# Selection of a crystal with a target ionisation energy from films with (11-20) faces

Among 17 films with (11-20) faces, the one with an ionisation energy of 6.29 eV, within 0.10 eV, was sought. The ionisation energy was calculated for one candidate at a time with r2SCAN in VASP. Prior to these calculations, the structures were relaxed with PBEsol.

The candidates are listed below together with their band gap, as determined in earlier calculations.

| candidate | crystal structure | film | band gap (eV) |
|---|---|---|---|
| ScInSO(11-20) | – | 7 Å, O at the surface | 1.54 |
| KNaI2(11-20) | R-3m | 9.4 Å | 4.18 |
| ScGaInN3(11-20) | P3m1 | 6.3 Å | 0.16 |
| GaInBiAs(11-20) | R3m | 11.0 Å | 0.59 |
| AgBr(11-20) | wurtzite | 8.7 Å | 2.09 |
| Al3AsP2(11-20) | P3m1 | 3.9 Å | 2.46 |
| Al2AsP(11-20) | R3m | 9.9 Å | 1.15 |
| Pb2SeS(11-20) | R-3m | 4.2 Å | 1.95 |
| Si4GeC(11-20) | P3m1 | 3.6 Å | 0.66 |
| GaSbP6(11-20) | R3m | 7.3 Å | 0.66 |
| HgSe(11-20) | wurtzite | 10.9 Å | 0.77 |
| LiAlS2(11-20) | R3m | 11.3 Å | 2.67 |
| Al2O3(11-20) | R-3c | 4.8 Å | 3.63 |
| KGdS2(11-20) | R-3m | 6.1 Å | 1.86 |
| AlH3(11-20) | R-3c | 11.0 Å | 2.63 |
| Cs2PtC2(11-20) | P-3m1 | 11.2 Å | 1.18 |
| SrAl2Si2(11-20) | P-3m1 | 12.5 Å | 0.27 |

Among films with (11-20) faces, a larger band gap has been found in earlier results to go mostly with a higher ionisation energy, and the choice of candidates was guided accordingly. The calculation for ScGaInN3(11-20), taken first, gave 4.62 eV. A crystal with a larger band gap was needed after this low value, and ScInSO(11-20), at 1.54 eV, was calculated, giving 4.64 eV. Too low a result led to the choice of a crystal with a larger band gap, namely LiAlS2(11-20) (2.67 eV), which yielded 6.23 eV. This crystal was therefore identified as the one sought, after three runs.